I looked for the share of Hf replaced by Nb at which the lattice parameter c of Hf3Si2 (P4/mbm) comes to 3.659 Å, within 0.002 Å, using HISS in the unnamed code. The setup allows runs at 0, 2.78, 4.17 and 8.33 % and at no other settings.

Starting at 8.33 % gives 3.639 Å. With the first run at the limit of the range giving a value that was too low, every remaining setting lies on one side of it. Next in line was 4.17 %, which gave 3.658 Å. This meets the target of 3.659 Å within the tolerance, and the search stops after two runs.